# Searching among crystals that contain zinc for a crystal with a chosen longitudinal speed of sound

Calculations at the PET-OMAD-S level in UPET are used here to find, one by one, which of 11 crystals that contain zinc has a longitudinal speed of sound of 4.25 km/s, within 0.08 km/s.

Listed here is mean nearest-neighbour distance for the candidates, as found in earlier calculations.

| candidate | structure | mean nearest-neighbour distance (Å) |
|---|---|---|
| Zn3CdSe2S2 | P3m1 | 2.40 |
| ZnCd2S3 | P3m1 | 2.42 |
| MgZn2Se3 | P3m1 | 2.46 |
| ZnPtSn2 | P-3m1 | 2.65 |
| ZnAu3 | Cu3Au type | 2.84 |
| Ba2ZnWO6 | Fm-3m | 2.14 |
| LiZnP | half-Heusler | 2.46 |
| Zn3HgTe4 | P3m1 | 2.65 |
| ZnCd2HgSe2S2 | P3m1 | 2.48 |
| ZnCdO2 | P3m1 | 2.04 |
| Zn2Cd3Se2S3 | R3m | 2.42 |

Guiding the choice is a rule from earlier results for crystals that contain zinc: as mean nearest-neighbour distance rises, longitudinal speed of sound mostly falls.

The first candidate is ZnCdO2, with a longitudinal speed of sound of 4.91 km/s. Too high. Next is Ba2ZnWO6, whose mean nearest-neighbour distance of 2.14 Å is larger, with a result of 5.24 km/s. This moved away from the target. Clearly mean nearest-neighbour distance is not the only factor, as Ba2ZnWO6 shows, and the search continues. Since the result is too high, ZnCd2S3 is chosen next for its larger mean nearest-neighbour distance of 2.42 Å, and it gives 4.42 km/s. From the last two results, a straight line points to a mean nearest-neighbour distance of about 2.48 Å. Closest to that is ZnCd2HgSe2S2, with 2.48 Å, which gives 3.70 km/s. The value lies below the target. A candidate with a smaller mean nearest-neighbour distance is needed. MgZn2Se3, at 2.46 Å, gives 4.29 km/s. With this result the crystal that was looked for has been found.